The aim is to find the strain along [001] under uniaxial stress at which the minimum direct gap of HfPtS4 (P2/m) reaches 0.923 eV, to within 0.004 eV. The minimum direct gap is calculated with revTPSS in VASP. Each structure had first been relaxed with PBE+D3(BJ). Calculations are available only at the following settings: -4.5, -3, -1.5 and 0 %.

A first calculation at 0 % gives 0.979 eV.

The search proceeds to -3 % and obtains 0.924 eV. This follows from the first run, made at the edge of the range, having returned too high a value, which left only one side to explore.

That is close enough to 0.923 eV, and no further runs are made. In total two runs were needed.